We determine the biaxial strain in the (001) plane at which the density of MgO (rock salt) reaches 3.73 g/cm³ within 0.01 g/cm³, using PET-OMAD-S+D3(BJ) calculations in UPET. Within this study, simulations are restricted to -1.2, 0, +1.2 and +2.4 %.

At 0 %, the initial calculation yields 3.66 g/cm³. At this stage the result is too low. It is known that stretching a crystal usually lowers its density. The search therefore moves to -1.2 %, which yields 3.73 g/cm³. The result agrees with the target of 3.73 g/cm³ within the tolerance, and the search is complete.